Out of 11 crystals of space group R-3m, we wanted the one whose bulk modulus is 42 GPa, give or take 3 GPa. Each candidate was calculated in turn with LDA, using GPAW. We already have the volume per atom of each candidate from previous calculations. They are:

| candidate | volume per atom (Å³) |
|---|---|
| NaInF4 | 11.98 |
| Si3Ge | 20.32 |
| LiAlSe2 | 17.88 |
| GaCuO2 | 10.78 |
| LiYTe2 | 26.52 |
| KYO2 | 15.06 |
| NaTlF4 | 12.74 |
| LiYS2 | 18.99 |
| KScO2 | 12.88 |
| LiAlTe2 | 22.96 |
| LiAlS2 | 15.21 |

A helpful pattern from earlier work on crystals of space group R-3m is that those with a larger volume per atom mostly have a lower bulk modulus. We can use that to decide which candidate to try.

Starting with KYO2, the calculated bulk modulus is 98 GPa. That is too high, so the next candidate should have a larger volume per atom: Si3Ge, with a volume per atom of 20.32 Å³. It gives 91 GPa. Too high, so the next choice is a crystal whose volume per atom is larger. That is LiYTe2, at 26.52 Å³, and it comes out at 40 GPa. This crystal is the answer, since its result is within the tolerance of the target.